**Target band gap for PbGeO3 (Cm): a scan over strain along [100] under uniaxial stress**

At which strain along [100] under uniaxial stress does PbGeO3 (Cm) have a band gap of 0.499 eV, to within 0.007 eV? We address this with LAK calculations in VASP. The geometries used here come from an earlier relaxation with LDA. The set of possible settings was limited to -2, -1, 0, +1 and +2 %.

A first calculation at 0 % returns 0.432 eV. This is too low. One run does not show which direction to go, so a second run is made at +2 %. It gives 0.502 eV. The tolerance is met, and the search stops after two runs. An interpolation between the runs places an exact value of 0.499 eV near +1.91 %.